Our target is a mean nearest-neighbour distance of 2.2272 Å for Sc2SeO2 (I4/mmm), within 0.0040 Å, and the setting to vary is the pressure. Each run is a PET-OMat-S calculation in UPET 0.3.1. The calculations can only be run at a fixed set of settings, however: 0, 5, 10 and 15 GPa.

A first calculation at 0 GPa comes out at 2.2981 Å. Because pressure usually brings the atoms closer together, a value that is too high points towards 10 GPa. Running that setting yields 2.2465 Å. On a straight line through the last two points, the target falls at about 13.7 GPa. The closest setting we can use is 15 GPa, and it yields 2.2260 Å. That lies within the tolerance, and no further runs are needed.

The table that follows brings together every run mentioned so far, in the order in which it was made.

| pressure (GPa) | mean nearest-neighbour distance (Å) |
|---|---|
| 0 | 2.2981 |
| 10 | 2.2465 |
| 15 | 2.2260 |